We look for the share of S replaced by P at which the lattice parameter c of AlAgS2 (P3m1) reaches 6.7859 Å, within 0.0040 Å, and answer this with PBEsol calculations in GPAW. At present the workflow accepts just the settings 0, 5.56, 12.5 and 25 %.

We begin with a run at 25 %, which gives 6.8496 Å.

At the outermost setting the first run gives a value that is too high. The remaining candidates all lie on one side, and the next run, with 12.5 %, gives 6.8049 Å.

Drawing a straight line through the last two results, we expect the target at about 7.2 %. The closest setting we can use is 5.56 %, which gives 6.7869 Å.

This falls within the tolerance, which completes the search in three runs.